Question: which biaxial strain in the (100) plane gives Si7Sn (Pm) a minimum optical phonon frequency of 41.2 cm⁻¹, to within 0.5 cm⁻¹? Runs with tblite 0.8.0 at the GFN1-xTB level settle it. We can run at -0.75, 0, +0.75 and +1.5 % and at no other setting.

The run at 0 % comes first and gives 42.5 cm⁻¹. That is too high, and one run does not show which way to go, so a second run follows at +0.75 %. It gives 45.5 cm⁻¹.

That moved away from the target. Going the other way, to -0.75 %, gives 40.2 cm⁻¹. No setting meets the target. -0.75 % and 0 % are neighbouring settings whose results bracket 41.2 cm⁻¹, but neither is within tolerance. The closest is -0.75 %, with 40.2 cm⁻¹, and a straight line between the two reaches the target at about -0.42 %.